Finding the pressure that gives NbC (rock salt) a target density

At what pressure does the density of NbC (rock salt) reach 7.71 g/cm³, to within 0.01 g/cm³? This is answered with a series of CHGNet 0.3.0 calculations in the chgnet package. Runs are possible at 0, 1.5, 3 and 4.5 GPa and at no other setting.

Starting at 0 GPa gives a value of 7.62 g/cm³.

Because pressure raises the density and the current value is too low, the workflow selects 1.5 GPa as the next setting. It returns 7.65 g/cm³.

Drawing a straight line through the two most recent points suggests about 4.5 GPa. The closest setting that can be used is 4.5 GPa, yielding 7.71 g/cm³.

That is within the tolerance of the target value, and no further runs are needed.